# Locating the biaxial strain in the (0001) plane at which BaSi2 (CdI2 type) reached the desired maximum zone-centre phonon frequency without LO shift

We sought the biaxial strain in the (0001) plane at which BaSi2 (CdI2 type) had a maximum zone-centre phonon frequency without LO shift of 440 cm⁻¹, within 4 cm⁻¹, and answered the question with PBE in GPAW. Calculations could be performed at -4.5, -3, -1.5 and 0 %, and at these settings alone.

At 0 %, the first calculation yielded 388 cm⁻¹. The opening run sat at the limit of the available settings and fell short of the target. With every remaining setting lying on one side, -3 % followed and gave 437 cm⁻¹. Since the value was within the tolerance, the search concluded, having required two runs in all.